Using SevenNet 0.13.0 at the SevenNet-l3i5 level, I search for the biaxial strain in the (001) plane that brings the density of Sc5InN6 (C2/m) to 5.008 g/cm³, with a tolerance of 0.005 g/cm³. I could only run calculations at -0.5, 0, +0.5 and +1 %, so the answer is restricted to these settings.

At 0 %, the first calculation yields 4.979 g/cm³. At this point my result was too low. It is known that stretching a crystal usually lowers its density, so the next setting I chose was -0.5 %, and it yielded 5.011 g/cm³. This matches the target of 5.008 g/cm³ within the tolerance, so I stopped the search after two runs. I estimate by interpolation between the runs that 5.008 g/cm³ exactly is reached at about -0.453 %.